This section records a search for the share of Sn replaced by Hf that brings the lattice parameter a of SnSe2 (single layer) to 3.7695 Å, with a tolerance of 0.0060 Å. All runs use PET-OMAD-S+D3(BJ) in UPET. Calculations are available only at the following settings: 0, 25, 50, 75 and 100 %.

At 75 %, the first run yields 3.7034 Å.

Too low so far. To find out which way to move, a second run is made at 100 %, and it yields 3.6564 Å.

A linear estimate from the last two runs puts the target at about 40 %. The closest setting available is 50 %, and it gives 3.7274 Å.

A straight line through the last two runs reaches the target at about 20 %. The nearest available setting is 25 %, which gives 3.7582 Å.

The change was in the right direction but too small. Going on to 0 % gives 3.7723 Å.

As this falls within the tolerance, the search is complete.

An interpolation between the runs places exactly 3.7695 Å at about 5.0 %.